Adjusting the share of Al replaced by B to obtain a given mean nearest-neighbour distance in AlP (zinc blende)

I looked for the share of Al replaced by B at which the mean nearest-neighbour distance of AlP (zinc blende) reaches 2.0383 Å, within 0.0200 Å, by calculating it with PBEsol in Quantum ESPRESSO 7.5. Only 0, 25, 50, 75 and 100 % can be used as settings.

I started at 50 %, which gives 2.1096 Å. This is above the target, and a single run does not show which way to go, so I made a second run at 0 %. It gives 2.3675 Å. A straight line through the last two runs reaches the target at about 64 %. The nearest available setting is 75 %, which gives 2.0493 Å. This is within the tolerance of the target, so I stopped the search here.